Among 11 crystals of space group Ibam, one with a band gap of 2.435 eV, within 0.100 eV, was sought. Candidates were calculated one after another with PBEsol, using Quantum ESPRESSO. Each candidate's mean atomic mass had been known before the search and is given here.

| candidate | mean atomic mass (u) |
|---|---|
| La2NCl3 | 66.36 |
| Na2CdS2 | 44.50 |
| Li2Tl2SnS4 | 74.40 |
| Na2ZnS2 | 35.10 |
| K2NaGaAs2 | 53.46 |
| Cs2CrS2 | 76.39 |
| Cs2CoSe2 | 96.54 |
| Cs2CoS2 | 77.77 |
| InAg3S2 | 83.76 |
| LiAg3S2 | 65.78 |
| Cs2MnS2 | 76.98 |

Among crystals of space group Ibam, a higher mean atomic mass had mostly gone with a smaller band gap in earlier results. The choice was guided by this. First, Cs2CoS2 was taken, giving a band gap of 0.000 eV. A candidate with a lower mean atomic mass was needed because the result was too low. Na2ZnS2, with 35.10 u, gave 2.394 eV. As this crystal met the target of 2.435 eV, it was taken as the result of the search.